Screening crystals that contain oxygen for a target minimum direct gap

There are 10 crystals that contain oxygen. We need one with a minimum direct gap of 8.947 eV within 0.100 eV. Each candidate is run separately with r2SCAN0 in VASP 6.6.1. Before these calculations, the structures were relaxed with LDA. Known mean atomic mass for all candidates:

```
candidate,mean atomic mass (u)
SrHfO3 (cubic perovskite),63
Mg2HfGeO6 (R3),40
Mg2ZrGeO6 (R3),31
Sr2ZrTiO6 (Fm-3m),41
SiO2 (I-42d),20
La2ScAlO6 (P4/mmm),45
SrTiO3 (cubic perovskite),37
ZrTiPb2O6 (P4mm),65
TaVO5 (Pm),45
SrZrO3 (cubic perovskite),45
```

For crystals that contain oxygen, earlier results show a trend: those with a higher mean atomic mass mostly have a smaller minimum direct gap. The search uses this.

Start: Mg2ZrGeO6, with a minimum direct gap of 7.200 eV. The result is below target. We move to a lower mean atomic mass and pick SiO2 (20 u). Result: 8.899 eV. This crystal fits the target 8.947 eV. The search ends here, after two runs.